### Search over biaxial strain in the (100) plane for a target volume per atom of AlGaAsP (Pmm2)

Calculations with GFN1-xTB in tblite are used to find the biaxial strain in the (100) plane at which the volume per atom of AlGaAsP (Pmm2) comes to 22.66 Å³, within 0.04 Å³. For this question, results can be obtained at 0, +0.75, +1.5 and +2.25 % only.

A first run was made at 0 %, giving 22.21 Å³. The value obtained so far is too low. Since stretching a crystal usually gives it more volume, the next run is made with +0.75 %, which gives 22.44 Å³. Drawing a straight line through the last two results gives about +1.47 % for the target. At +1.5 %, the nearest setting available, 22.69 Å³ was found. As the target is reached within the tolerance, the search is stopped. Three runs were made in all.